The question here is which of 12 crystals that contain aluminium has a bulk modulus of 110.6 GPa, within 5.0 GPa. The bulk modulus is calculated one candidate at a time with EAM in LAMMPS 22 Jul 2025.

For each candidate, the volume per atom has been calculated before, and the values are given in the table below.

```
candidate           volume per atom (Å³)
Al14NiPt (Cmmm)                    15.89
Ti2Al3 (R-3m)                      17.32
AlPd7 (I4/mmm)                     14.94
Al4Ni3 (C2/m)                      13.90
Al2Cu4Pt (R3m)                     13.44
Al2Cu5Pt (R-3m)                    12.90
Al7Ag (P-6m2)                      16.96
Al12Ag3Au (Im-3m)                  16.74
Al3Pb (Cu3Au type)                 21.54
Al2Co5Pt (R-3m)                    12.28
Al2CoPt2 (Imm2)                    14.46
AlW6 (Fmmm)                        16.21
```

Among crystals that contain aluminium, the bulk modulus has mostly been found to decrease as the volume per atom becomes larger in earlier results, so this helped decide which candidate to try next.

Ti2Al3 is calculated first, with a result of 69.0 GPa. The result lies below the target, so Al14NiPt is tried next, as its volume per atom is smaller (15.89 Å³). It gives 75.8 GPa. This is too low, so the next candidate has a smaller volume per atom: Al2CoPt2, with 14.46 Å³. It gives 173.2 GPa. The last two results give a straight line. The target lies at a volume per atom of about 15.38 Å³. Of the candidates left, AlPd7 is closest (14.94 Å³). It gives 168.9 GPa. At this point the search has to end. The results so far, read together with the rule we followed, point to a volume per atom somewhere between 14.94 Å³ and 15.89 Å³, but there is no candidate left to try in that interval. Of the four runs, the one for Al14NiPt came nearest, giving 75.8 GPa.